## Finding a crystal with a given minimum direct gap among crystals with the wurtzite structure

Among 9 crystals with the wurtzite structure, the task is to identify a crystal whose minimum direct gap equals 0.5 eV within 0.1 eV. Each candidate in turn is calculated with revPBE in Quantum ESPRESSO 7.5. The following table collects the mean nearest-neighbour distance of every candidate, taken from earlier calculations.

```
candidate  mean nearest-neighbour distance (Å)
SiC                                     1.8948
GaN                                     1.9763
ZnS                                     2.3758
BN                                      1.5697
GaP                                     2.3952
AlN                                     1.9091
InP                                     2.5924
ZnSe                                    2.5017
AlSb                                    2.7042
```

Earlier results suggest a useful rule for crystals with the wurtzite structure: where the mean nearest-neighbour distance is larger, the minimum direct gap is mostly smaller. The search followed this rule in choosing candidates.

For GaN, the first candidate, the minimum direct gap is 1.7 eV. Since the result lies above the target, the next candidate should have a larger mean nearest-neighbour distance. This is GaP, with 2.3952 Å, and its calculation gives 1.3 eV. With the result too high, ZnSe is chosen next for its larger mean nearest-neighbour distance of 2.5017 Å. It gives 1.2 eV. This is too high, so a crystal with a larger mean nearest-neighbour distance is tried next: InP, whose mean nearest-neighbour distance is 2.5924 Å. It gives 0.5 eV. With this result the search is complete: this crystal is the one that was looked for, and it took four runs to find it.